## Screening crystals of three elements for a given minimum direct gap

To find which of 9 crystals of three elements has a minimum direct gap of 0.5 eV within 0.1 eV, we run PBEsol+D3 calculations in GPAW 26.7.0, one candidate at a time.

From earlier calculations, we have the following values of mean nearest-neighbour distance for the candidates.

```
candidate        mean nearest-neighbour distance (Å)
CaHF (P4/nmm)                                  2.325
Ga2SeS (P6_3mc)                                2.397
AlGa2N3 (Cm)                                   1.921
GaBiS3 (R3c)                                   2.456
GaIn2P3 (Imm2)                                 2.419
ZnCdSe2 (P-4m2)                                2.471
CuSbI4 (P2/m)                                  2.840
Al3SbAs2 (P3m1)                                2.480
CuSbBr4 (P2/m)                                 2.637
```

Among crystals of three elements, earlier results indicate that the mean nearest-neighbour distance and the minimum direct gap tend to move in opposite directions. This is used to guide the choice.

The first candidate is ZnCdSe2, with a minimum direct gap of 0.8 eV. The last result is too high, which points to a crystal with a larger mean nearest-neighbour distance. For CuSbBr4, with 2.637 Å, we get 0.8 eV. Since the result is above the target, the next candidate should have a larger mean nearest-neighbour distance. We pick CuSbI4 (2.840 Å), which gives 0.5 eV. So this crystal is the one sought, found in three runs.